### Which strain along [1-100] under uniaxial stress gives AlGa2P3 (P3m1) the volume per atom we want?

Calculations with PBE, run in GPAW, are used here to find the strain along [1-100] under uniaxial stress that brings the volume per atom of AlGa2P3 (P3m1) to 20.903 Å³ within 0.030 Å³. The calculations can only be run at a fixed set of settings: -2.4, -1.2, 0, +1.2 and +2.4 %.

The search opens at +2.4 %, with a result of 21.451 Å³. It is well established that stretching a crystal usually gives it more volume. Given that the current value is too high, 0 % is the natural next choice, and it yields 21.179 Å³. Going by a straight line through the last two runs, the target should be near -2.4 %. The nearest setting, -2.4 %, produces 20.917 Å³. Close enough: the search is complete.